The task is to find which of 11 point defects in crystals that contain titanium has a substitution energy of 1.02 eV, within 0.10 eV. The substitution energy is calculated for one candidate at a time with PBE in Quantum ESPRESSO. The change in volume per atom of each candidate is known from earlier calculations and is listed below.

```
candidate,crystal structure,defect,change in volume (%)
ZrTiC2,R-3m,"Hf-doped, cell of 28 atoms",-0.28
HfTi3N4,R-3m,"W-doped, cell of 32 atoms",0.27
ZrHf2TiO8,I-42m,"Sc-doped, cell of 48 atoms",-0.03
TiNb3Al2C2,P3m1,"N-doped, cell of 32 atoms",-0.46
ZrHfTi2N4,I-4m2,"Bi-doped, cell of 32 atoms",4.16
TiGaCu6,P4/mmm,"Li-doped, cell of 32 atoms",-0.55
Ti4Al2CN,P-3m1,"Ga-doped, cell of 32 atoms",-0.16
Hf2TiC3,P-3m1,"Nb-doped, cell of 24 atoms",0.62
Sr2ZrTiO6,I4/m,"Sc-doped, cell of 40 atoms",1.79
Ti3NbC4,R-3m,"Cl-doped, cell of 32 atoms",3.02
HfTiNi2O6,R3,"Sb-doped, cell of 40 atoms",4.12
```

Earlier results show that for point defects in crystals that contain titanium the substitution energy is mostly higher when the change in volume per atom is larger. The choice of candidates follows this trend.

N-doped TiNb3Al2C2 is calculated first. Its substitution energy is −1.27 eV. As the result lies below the target, Sc-doped Sr2ZrTiO6 is chosen next for its larger change in volume per atom of 1.79 %. It yields 1.69 eV. The result is too high. The next candidate therefore has a smaller change in volume per atom: Nb-doped Hf2TiC3, at 0.62 %, which gives 0.06 eV. The change in volume per atom of the wanted crystal is expected to lie between 0.62 % and 1.79 %, according to the results to date and the rule that guided the search. No untried candidate falls within these bounds, so the search ends here. The closest value, 1.69 eV, was obtained for Sc-doped Sr2ZrTiO6.